**Which share of P replaced by As gives AlIn4SbP4 (I-4) the wanted lattice parameter a**

The goal is the share of P replaced by As that brings the lattice parameter a of AlIn4SbP4 (I-4) to 9.43 Å, with a tolerance of 0.01 Å. The runs use PBEsol+D3 in SIESTA. The available runs cover 0, 25, 50, 75 and 100 % and no other settings.

A first run at 100 % returns 9.61 Å.

The first run uses a setting at the end of the available range and gives a value that is too high. Only settings on one side remain, so the next run uses 75 %, which gives 9.54 Å.

A straight line through the two latest results meets the target near 36 %, so the next run uses 25 % and returns 9.40 Å.

With the target bracketed by 25 % and 75 %, the next setting is 50 %, which gives 9.47 Å.

Between 25 % and 50 % there is no further setting, and the target of 9.43 Å sits between their results. Neither is within the tolerance. The search reports 25 % as the closest, at 9.40 Å, and estimates by a straight line that the target lies near 36 %.